**Shortest interatomic distance of CsPbCl3 (cubic perovskite) as a function of biaxial strain in the plane normal to [111]**

We sought the biaxial strain in the plane normal to [111] at which the shortest interatomic distance of CsPbCl3 (cubic perovskite) reaches 2.864 Å within 0.001 Å, using PBE calculations in the unnamed code. Calculations are available only at the following settings: -2.5, -2, -1.5, -1, -0.5 and 0 %.

The first setting, 0 %, gives a value of 2.868 Å. It is known that stretching a crystal usually moves its atoms apart. As the value so far was too high, the search moved to -0.5 %, where the result was 2.864 Å. This agrees with the target of 2.864 Å within the tolerance, and the search ends after two runs.